The question addressed here is which of 10 films with (010) faces reaches an electron affinity of 4.743 eV, allowing a deviation of 0.100 eV. Candidates were calculated singly with PBEsol in ABINIT 10.8.3.

The band gap of each candidate is known from earlier calculations and is listed in the table below.

```
candidate       crystal structure              film  band gap (eV)
CaH2(010)                    Pnma             3.5 Å           3.21
Al4GaAsP4(010)                 Cm             3.9 Å           2.01
AlBN2(010)                     Cm             8.1 Å           2.04
Ga3InP4(010)                   Cm             5.9 Å           0.38
SrSnO2(010)                P2_1/m             8.9 Å           1.97
Y2Si2O7(010)               P2_1/c            10.8 Å           4.21
GaAl3N4(010)                   Cm             4.7 Å           1.84
AlGa2InP4(010)                 Cm             9.8 Å           1.51
Si5Sn(010)                   Imm2  17.8 Å, H-capped           0.42
ZrHfO4(010)                P2_1/m             3.6 Å           3.65
```

Among films with (010) faces, a larger band gap has in earlier results mostly gone together with a smaller electron affinity, and the search makes use of this.

The search begins with SrSnO2(010), which gives 1.982 eV. To raise the result, a candidate with a smaller band gap is needed. Ga3InP4(010), at 0.38 eV, gives 4.960 eV. Linear estimate from the last two results: a band gap of about 0.50 eV. The closest remaining candidate is Si5Sn(010), at 0.42 eV. It gives 3.848 eV. The search ends here without a match. Going by the results so far and the rule that guided the search, the wanted crystal should have a band gap between 0.38 eV and 0.42 eV, but none of the untried candidates falls in that range. The closest result was that of Ga3InP4(010), at 4.960 eV.